Adjusting the thickness of a film with (110) faces to set the electron affinity of ZnSe (zinc blende)

We look for the thickness of a film with (110) faces that brings the electron affinity of ZnSe (zinc blende) to 4.192 eV, with a tolerance of 0.020 eV. The calculations use rev-vdW-DF2 as implemented in VASP. Before these calculations, all structures were relaxed with PBEsol. Runs can be carried out at 6, 10, 13.9 and 17.9 Å but not in between or beyond these settings.

A first calculation at 17.9 Å yields 4.259 eV. Next came 13.9 Å, which gave 4.183 eV. It was chosen because the first run, made at the outermost setting, had produced a value that was too high, leaving only the settings on one side. Since this lies within the tolerance, no further runs are needed.